Using PBEsol in the unnamed code, the maximum zone-centre phonon frequency without LO shift is calculated for one candidate after another, in order to find which of 15 crystals that contain lead reaches 294.32 cm⁻¹ within 30.00 cm⁻¹. The values of mean nearest-neighbour distance from earlier calculations are collected in the following table.

| candidate | structure | mean nearest-neighbour distance (Å) |
|---|---|---|
| SnPbO3 | R3m | 2.11 |
| La2Al3Pb | Pmm2 | 2.82 |
| SnPbSe2 | R-3m | 3.00 |
| TaPbSe2 | P-6m2 | 2.69 |
| NaAuPb | Fmmm | 2.96 |
| CaGeSnPb5O2 | Amm2 | 2.53 |
| Ge3Pb | P3m1 | 2.55 |
| CdSnPb2Se4 | R3m | 2.95 |
| Mg2Pb2TeSe3 | R3m | 2.70 |
| ZrTiPb2O6 | I4/m | 2.11 |
| BaNb2PbO6 | P4/mmm | 2.19 |
| NbGaPb2O6 | Amm2 | 2.04 |
| Ba2TiPbO6 | Amm2 | 2.12 |
| Hg3PbTe4 | P-43m | 2.87 |
| ZnPb2H6 | I4/mmm | 2.03 |

The choice is guided by earlier results for crystals that contain lead: where the mean nearest-neighbour distance is larger, the maximum zone-centre phonon frequency without LO shift mostly takes a smaller value.

1. The first candidate is BaNb2PbO6, whose maximum zone-centre phonon frequency without LO shift comes out as 581.60 cm⁻¹.
2. The value is too high. Taking CaGeSnPb5O2 next, whose mean nearest-neighbour distance is 2.53 Å and thus larger, gives 401.45 cm⁻¹.
3. A straight line through the last two results puts the target at a mean nearest-neighbour distance of about 2.73 Å. Of the crystals left, Mg2Pb2TeSe3 comes nearest, with 2.70 Å. It gives 284.92 cm⁻¹.

This crystal therefore satisfies the condition, and the search ends after three runs.